Goal: find one of 11 crystals that contain aluminium with a Drude plasma energy of 3.26 eV, within 0.10 eV. Candidates are calculated one by one with PBEsol in the unnamed plane-wave code. The table lists the Fermi velocity of each candidate from earlier calculations.

```
candidate	structure	mean Fermi velocity (×10⁵ m/s)
TaAlIr2	P4/mmm	7.126
AlCu2Ru	Heusler	3.811
ZrAlGa2	Heusler	4.606
AlRh	P3m1	4.730
Al2PtIr	P4/mmm	8.888
Ti2AlCu	P3m1	2.723
AlMo3	Immm	3.879
TiAl3	Cmmm	4.463
Al2RhIr	P3m1	4.487
TaAlRhRu	P4mm	4.422
SrAlSi	P-6m2	5.790
```

The search relies on a rule for crystals that contain aluminium. From earlier results, those with a higher Fermi velocity mostly show a higher Drude plasma energy.

1. We start with AlRh. It gives 5.94 eV.
2. The result is above the target. Next is Ti2AlCu, whose Fermi velocity is lower, at 2.723 ×10⁵ m/s. It gives 2.84 eV.
3. Too low. We pick a candidate with a higher Fermi velocity, AlCu2Ru (3.811 ×10⁵ m/s). The result is 4.81 eV.

No crystal was found. The Fermi velocity of the wanted crystal is expected to lie between 2.723 ×10⁵ m/s and 3.811 ×10⁵ m/s, given the results and the rule that guided the search. None of the remaining candidates falls there. The nearest value came from Ti2AlCu: 2.84 eV. The search used three runs in total.